## Screening crystals of space group Cm for a chosen maximum zone-centre phonon frequency without LO shift

The aim is to find, among 13 crystals of space group Cm, a crystal whose maximum zone-centre phonon frequency without LO shift is 180.63 cm⁻¹ to within 20.00 cm⁻¹. Each candidate is calculated in turn with MACE-MPA-0 using MACE.

Earlier calculations already give the bulk modulus for every candidate, as listed here:

| candidate | bulk modulus (GPa) |
|---|---|
| YAl2GaN4 | 149.4 |
| LaY3Si6N8O6 | 164.8 |
| GaIn5As5N | 56.5 |
| AlGa5As2P4 | 80.7 |
| Si7Ge5 | 78.8 |
| Al2GaInS6 | 64.6 |
| In6Sb5As | 41.7 |
| CrFeCo2N4 | 84.5 |
| Mg2Zn5CdO8 | 115.9 |
| FeNiB | 226.8 |
| Al5CoIr | 118.8 |
| Al5SbAs4 | 74.4 |
| Zr5Se3S | 82.0 |

Earlier results for crystals of space group Cm show that those with a higher bulk modulus mostly have a higher maximum zone-centre phonon frequency without LO shift, which helps guide the choice of the next candidate.

Al2GaInS6 was calculated first and gives a maximum zone-centre phonon frequency without LO shift of 443.05 cm⁻¹. That is too high, so the next candidate should have a bulk modulus that is lower: In6Sb5As, with 41.7 GPa. It gives 193.15 cm⁻¹. This is the one we were after, which ends the search after two runs.